Our aim is an electronic permittivity of 4.283 for SiGeSn2O8 (P2/m), within 0.006, by choosing the biaxial strain in the (001) plane. We find the right setting through PBEsol calculations done with VASP. Keep in mind that runs are possible at -3, -2, -1 and 0 % and at no other settings.

At −2 %, the first calculation yields 4.247.

Since the result is too low and one run does not show which way to move, a second run follows at 0 %. It yields 4.336.

By a linear estimate through the last two runs, the target lies near −1.2 %. The run at −1 %, the nearest available setting, gives 4.285.

The result is within the tolerance of the target value, so no further runs are needed. In total the search took three runs.